Task: among 13 crystals that contain nitrogen, find one with a longitudinal speed of sound of 4.9 km/s, within 0.2 km/s. Each candidate is calculated separately with PET-OMat-S in UPET. The following table gives the mean atomic mass, which is known in advance for all candidates:

| candidate | structure | mean atomic mass (u) |
|---|---|---|
| GaN | zinc blende | 41.9 |
| Zr2Ti2CN3 | R3m | 41.5 |
| TiNb2N3 | P4/mmm | 45.9 |
| YAl10InN12 | P-1 | 26.7 |
| AlGaInN3 | Cm | 42.3 |
| Al2GaN3 | I4/mmm | 27.6 |
| Y2AlInN4 | P-4m2 | 47.0 |
| AlWN2 | P3m1 | 59.7 |
| V3In2N | P4_132 | 66.1 |
| Hf4VN3 | P6_3/mmc | 100.9 |
| Sc4Al2InN7 | R3m | 31.9 |
| Zr2MoN3 | P-3m1 | 53.4 |
| Hf3MoN4 | Pmn2_1 | 85.9 |

For crystals that contain nitrogen, the mean atomic mass and the longitudinal speed of sound mostly move in opposite directions in earlier results, with a higher mean atomic mass going with a lower longitudinal speed of sound. The choice below follows this.

We start with Zr2Ti2CN3. Its longitudinal speed of sound comes out as 8.4 km/s. With the value above the target, Hf4VN3 is chosen for its higher mean atomic mass of 100.9 u. It yields 4.8 km/s. This crystal matches the target of 4.9 km/s within the tolerance, so it is the one we were looking for.